**Choice of the strain along [001] under uniaxial stress for a prescribed uniaxial stress of BaSrHf2O6 (P4/mmm)**

The target is a uniaxial stress of 1.239 GPa ± 0.300 GPa for BaSrHf2O6 (P4/mmm). The strain along [001] under uniaxial stress is varied and each setting is evaluated with CHGNet 0.3.0+D3(BJ) in the chgnet package. Calculations are available only at the following settings: -1, -0.5, +0.5 and +1 %.

Starting at −1 %, the calculation returns −2.756 GPa.

The current value is too low. Since more stretching needs more tensile stress, the next run uses −0.5 % and gives −1.302 GPa.

From a straight line through the last two runs, the target lies at about +0.37 %. The run at +0.5 %, the closest available setting, gives 1.246 GPa.

As this is within tolerance of the target value, no further runs are needed.